The task here is to find, among 8 crystals of space group P-43m, a crystal whose refractive index is 2.383 within 0.020. Each candidate is calculated in turn with r2SCAN+D4 in the unnamed code. The table below lists the band gap of each candidate, as known from earlier calculations.

| candidate | band gap (eV) |
|---|---|
| Zn4SeS3 | 2.446 |
| Be4S3O | 2.963 |
| Be4SO3 | 3.346 |
| Zn3CdS4 | 2.340 |
| CuBC4N4 | 3.474 |
| Al3InN4 | 3.059 |
| ZnCd3S4 | 1.770 |
| Cd4SeS3 | 1.406 |

To guide the choice, we rely on earlier results for crystals of space group P-43m: in these, a larger band gap is mostly found together with a lower refractive index. The first candidate is Be4S3O. Its refractive index is 2.195. This is too low, so the next candidate should have a smaller band gap. We take Zn3CdS4, with a band gap of 2.340 eV, and obtain 2.338. We are below the target, so a crystal with a smaller band gap comes next. For ZnCd3S4, with 1.770 eV, the value is 2.346. Since the value is too low, we choose Cd4SeS3, which has a smaller band gap of 1.406 eV. The calculation yields 2.398. Since the result falls within the tolerance, the search ends with this crystal.